# Searching crystals of space group Pnma for a given minimum direct gap

This entry searches 12 crystals of space group Pnma for one with a minimum direct gap of 2.587 eV, within 0.100 eV. Each candidate is calculated in turn with PBEsol in VASP. Here are the candidates together with their mean nearest-neighbour distance, as found in earlier calculations.

```
candidate,mean nearest-neighbour distance (Å)
LaGaO3,2.06
Li3NbO4,1.88
K2Te3,3.11
LaLuS3,2.66
MgHfO3,2.04
CsCNO,1.68
CuSbS2,2.32
LiTaO3,1.93
CsPbBr3,3.09
In2O3,2.14
HfPbO3,2.17
GaInO3,2.02
```

As a guide, earlier results show that crystals of space group Pnma with a larger mean nearest-neighbour distance mostly have a smaller minimum direct gap.

The search starts with Li3NbO4, which gives 5.185 eV. That is too high, so the next candidate has a larger mean nearest-neighbour distance: LaLuS3, with 2.66 Å. It gives 2.089 eV. Too low. Moving to a smaller mean nearest-neighbour distance, the next choice is HfPbO3 (2.17 Å), which yields 2.630 eV. This is the crystal that was being looked for, so the search ends here.